We look for the share of Sn replaced by In at which GeSn (Pmma) has a lattice parameter b of 4.414 Å. A difference of 0.001 Å is allowed. The runs use PET-OMat-S in UPET. The choice is limited to 0, 6.25, 12.5 and 25 %. A run at a setting in between is not possible.

The first setting is 25 %. It gives 4.441 Å.

We started at an extreme setting. The value there is too high. This leaves settings on one side only. Next comes 6.25 %, with a result of 4.413 Å.

The value matches 4.414 Å within the tolerance, and no further run is needed.